Which share of In replaced by Li gives In2O3 (R-3c) the lattice parameter a we want

For In2O3 (R-3c), I look for the share of In replaced by Li at which the lattice parameter a comes to 5.5114 Å, within 0.0020 Å, using PBEsol in the unnamed plane-wave code. I can run the calculations at 0, 3.57, 6.25 and 25 % and at no other settings.

My first run is at 6.25 %. It gives 5.4978 Å. Too low so far, and one point does not show which way to move. A second run at 0 % gives 5.5126 Å. This meets the target 5.5114 Å within the tolerance, so no further runs are needed. Interpolating between the results, I estimate exactly 5.5114 Å at about 0.51 %.